The target was a density of 3.94 g/cm³, with a tolerance of 0.20 g/cm³, and the candidates were 13 crystals that contain zirconium. Each run used r2SCAN in the unnamed plane-wave code and covered a single candidate. We already had the mean atomic mass for all candidates, as shown in the table.

| candidate | structure | mean atomic mass (u) |
|---|---|---|
| ZrHf2SnS8 | I-42m | 68.62 |
| ZrVSi2 | Pmmm | 49.58 |
| ZrPbBi2O6 | Pmm2 | 81.24 |
| SrZr2PbO6 | I-42m | 57.33 |
| ZrSi2 | fluorite | 49.13 |
| ZrTi2NbSi6Ge2 | C222 | 49.47 |
| MgZrTa2O8 | P2 | 50.45 |
| Zr2Hf2C | P4/mmm | 110.29 |
| ZrSi2 | Fddd | 49.13 |
| ZrVMo2 | P2/m | 83.52 |
| Zr2Pt3Ir3B2 | P4mm | 136.60 |
| ZrHfNbN3 | Imm2 | 67.44 |
| Ba4SrZr5O15 | Cmmm | 53.32 |

Among crystals that contain zirconium, earlier results showed that the density was mostly higher where the mean atomic mass was higher. The search followed this trend. The search started with ZrVSi2. Its density was 5.34 g/cm³. Since the last result was too high, a candidate with a lower mean atomic mass was taken. For ZrSi2 (fluorite) (49.13 u), 3.94 g/cm³ was obtained. With the value inside the tolerance around the target of 3.94 g/cm³, this crystal was the answer, found after two runs.